# Selection of a crystal by formation energy from crystals of space group P3m1

Which of 9 crystals of space group P3m1 has a formation energy of -2.0011 eV/atom, within 0.0900 eV/atom? We calculated the formation energy with MACE-MPA-0+D3(BJ) in MACE, one candidate at a time. The following table gives the volume per atom of the candidates, taken from earlier calculations.

```
candidate,volume per atom (Å³)
Mg3Zn4CdO8,12.49
AlGa2Sb3,28.77
WMo3TeS7,18.44
La2LuYO6,14.63
Sn3Se4S2,24.62
In8Se7S,29.83
MgBeO2,9.45
ZnHg2SeS2,24.88
In4Te2SeS,32.10
```

Among crystals of space group P3m1, a larger volume per atom has mostly been found together with a higher formation energy in earlier results, and the selection of candidates was guided accordingly.

The calculation for MgBeO2, taken first, gives -2.6805 eV/atom. As the result falls short of the target, we turned to a crystal with a larger volume per atom, namely Mg3Zn4CdO8 (12.49 Å³), which yields -1.9883 eV/atom. The search concludes with Mg3Zn4CdO8, whose value of -1.9883 eV/atom meets the target after two runs.